At which pressure would the density of Al2Cu (I4/mcm) come to 4.33 g/cm³, within 0.02 g/cm³? This was determined by PBE calculations in the unnamed code. Calculations could be carried out only at -2, -1, 0, 0.9, 2.1, 4.5, 9, 15, 22.5 and 30 GPa.

At 0 GPa, the first run gave 4.36 g/cm³. At this point the result was too high. It is known that pressure raises the density. The search therefore moved to −1 GPa, which gave 4.32 g/cm³. This was within the tolerance of the target, and the search ended after two runs. Between the runs made, the value of exactly 4.33 g/cm³ corresponded to about −0.750 GPa.